We ask at which pressure the minimum optical phonon frequency of TiNbRu2 (Heusler) reaches 201.4 cm⁻¹, within 1.0 cm⁻¹, and answer this with PBEsol calculations in GPAW. Runs are available at 0, 5, 10 and 15 GPa and at no other settings.

At 0 GPa, the starting point, the result is 177.7 cm⁻¹. Because the first run was already at a limit of the range and came out too low, the remaining choices all fall on one side. 5 GPa was next in line and produced 186.5 cm⁻¹. The linear estimate based on the last two runs is about 13.5 GPa. Running at 15 GPa, the nearest setting on offer, gives 201.9 cm⁻¹. This meets the target of 201.4 cm⁻¹ within the tolerance, which concludes the search.